The biaxial strain in the (001) plane at which the in-plane stress of CsGeI2Br (Pmmm) reaches 0.312 GPa within 0.070 GPa is sought. It is determined by PBEsol calculations with GPAW. Calculations can be carried out only at -1.6, -0.8, +0.8 and +1.6 %.

At +1.6 %, a value of 0.677 GPa is obtained. It is known that more stretching needs more tensile stress. With the current value too high, +0.8 % was therefore chosen next, and 0.351 GPa was obtained. With this, 0.312 GPa is matched within the tolerance after two runs, and the search is closed.